Among 16 films with (11-20) faces, a crystal with a surface energy of 0.35 J/m², within 0.05 J/m², is sought. Candidates are calculated one after the other with PBE in VASP. The following table lists the mean nearest-neighbour distance of the candidates, taken from earlier calculations.

| candidate | crystal structure | film | mean nearest-neighbour distance (Å) |
|---|---|---|---|
| GdAgS2(11-20) | R3m | 6.6 Å | 2.5126 |
| Ta2SeC(11-20) | P-6m2 | 7.9 Å | 2.2722 |
| Ta2AsP(11-20) | P-6m2 | 6.7 Å | 2.5064 |
| InBPN(11-20) | R3m | 10.2 Å | 1.7806 |
| CdSnSb2(11-20) | R3m | 4.7 Å | 2.7875 |
| Al2Ga3As5(11-20) | R3m | 6.1 Å | 2.4721 |
| NiAs2O6(11-20) | P-31m | 4.9 Å | 1.8048 |
| CaZrPN(11-20) | R3m | 3.5 Å | 2.2308 |
| Al3As2P(11-20) | P3m1 | 6.0 Å | 2.4094 |
| KScTeS(11-20) | R3m | 8.1 Å | 2.7245 |
| Mg2Zn2HgTe5(11-20) | R3m | 9.1 Å | 2.7102 |
| NaYF4(11-20) | R-3m | 3.9 Å | 2.1750 |
| Al4CoRh(11-20) | R-3m | 8.1 Å | 2.4136 |
| Al4SbAs2P(11-20) | R3m | 6.1 Å | 2.4540 |
| Al5SbAs3P(11-20) | R3m | 4.1 Å | 2.4127 |
| GaAlSb2(11-20) | R3m | 4.4 Å | 2.6447 |

The selection is guided by a trend seen in earlier results for films with (11-20) faces: where the mean nearest-neighbour distance is larger, the surface energy is mostly lower. A first calculation was made for Ta2SeC(11-20), giving 1.56 J/m². Since the result was too high, KScTeS(11-20) was chosen next for its larger mean nearest-neighbour distance of 2.7245 Å. A value of 0.33 J/m² was obtained. This crystal is therefore taken to be the one sought, and the search is concluded after two runs.